This page records a search for the pressure that brings the mean nearest-neighbour distance of SbAsTe2Se (C2) to 2.6241 Å (tolerance 0.0010 Å), using LDA in CP2K 2026.2. Runs are possible at 0, 1, 2, 3 and 4 GPa and at no other settings.

First run: 0 GPa, result 2.6130 Å. Since the starting setting was already an extreme one and the result was too low, I could only move in one direction. The next run, with 1 GPa, gives 2.6166 Å. The linear estimate from the last two points is about 3.1 GPa. I ran the closest available setting, 3 GPa, and got 2.6217 Å. By a straight line through the two latest results the target lies at about 3.9 GPa. At 4 GPa, the closest available, I get 2.6266 Å. I stopped here without a setting that works. The neighbours 3 GPa and 4 GPa give results on either side of 2.6241 Å, and neither falls within the tolerance. 3 GPa comes closest with 2.6217 Å. Interpolating linearly between them gives about 3.5 GPa.